The aim is the biaxial strain in the (0001) plane at which Ge3Sn (P-3m1) has a strain normal to the plane of -0.67 %, to within 0.06 %. Calculations use PBEsol in GPAW 26.7.0. The choice is limited to -1.6, -0.8, +0.8 and +1.6 %, since calculations are possible at these settings and at no others.

A first run at -1.6 % yields 0.63 %.

It is known that a crystal that is stretched in a plane usually gets thinner across it. Because the current value is too high, the next run used -0.8 % and obtained 0.31 %.

A straight line through the last two runs reaches the target at about +1.65 %. The nearest available setting, +1.6 %, gives -0.66 %.

That result is within the tolerance, and the search stops after three runs.